## A target density among crystals of two elements

Using LDA in VASP 6.6.1, we calculate the density of 15 crystals of two elements one at a time until one comes to 10.4 g/cm³, within 0.3 g/cm³.

The table below gives the known mean atomic mass of each candidate.

```
candidate   structure  mean atomic mass (u)
LaIn2        P6_3/mmc                 122.8
NiCu4            C2/m                  62.6
Ag3Hg      Cu3Au type                 131.1
Cu3Pd        P6_3/mmc                  74.3
In3Rh        P4_2/mnm                 111.8
MgSb2          I4/mcm                  89.3
TiNi5           F-43m                  56.9
Pt2W             Cmcm                 191.3
BeAl             R-3m                  18.0
RhSn            P2_13                 110.8
VO          rock salt                  33.5
Sb2Se3           R-3m                  96.1
Hf5Si3       P6_3/mcm                 122.1
In2Te3             Cc                 122.5
Nb3Br8           R-3m                  83.5
```

Earlier results for crystals of two elements show that those with a higher mean atomic mass mostly have a higher density. This guides the choice of the next candidate.

We start with NiCu4, whose density comes out as 9.7 g/cm³.

The result lies below the target. We therefore move to Cu3Pd, with a higher mean atomic mass of 74.3 u, and obtain 10.4 g/cm³.

So this crystal is the answer, matching 10.4 g/cm³ closely enough.